**Finding the thickness of a film with (001) faces that gives TiO2 (Pnma) a set electron affinity**

At which thickness of a film with (001) faces does the electron affinity of TiO2 (Pnma) come to 4.191 eV, within 0.010 eV? We find out with PBEsol in Quantum ESPRESSO 7.5. We restrict the search to the settings we can compute, which are 4.5, 9, 13.5 and 18 Å.

The first run, at 13.5 Å, gives 3.990 eV. This is below the target. We do not yet know the direction, so a second run at 18 Å follows. It yields 3.978 eV. Wrong direction. We switch to 9 Å on the other side and get 4.014 eV. We are closer but not there. So we continue to 4.5 Å and get 4.191 eV. This is close enough. We end the search here.